Here we search 8 crystals of four elements for an electron–phonon coupling constant of 0.34, allowing 0.02. The calculations use PBEsol in the unnamed code and treat one candidate at a time. The table below summarizes the Drude plasma energy of each candidate, taken from earlier calculations.

```
candidate	structure	Drude plasma energy (eV)
HfTi2CN2	P-3m1	6.08
NbW2CN2	P3m1	4.34
Hf2TaC2N	P3m1	5.54
NbW2CN2	P-6m2	4.61
Ni2Pt2SiGe	P4mm	3.54
NbVBC	R3m	4.25
TiW2CN2	P-6m2	2.57
HfNbCN	P4/mmm	7.44
```

Among crystals of four elements, a higher Drude plasma energy has mostly gone together with a larger electron–phonon coupling constant in earlier results. This helps us decide which candidate to try next.

1. The calculation for Ni2Pt2SiGe comes first and gives 0.11.
2. The result is below the target. We therefore choose a candidate with a higher Drude plasma energy, namely NbW2CN2 (P-6m2) at 4.61 eV, and obtain 0.33.

The result lies within the tolerance, which makes this the crystal sought. No further candidates need to be checked.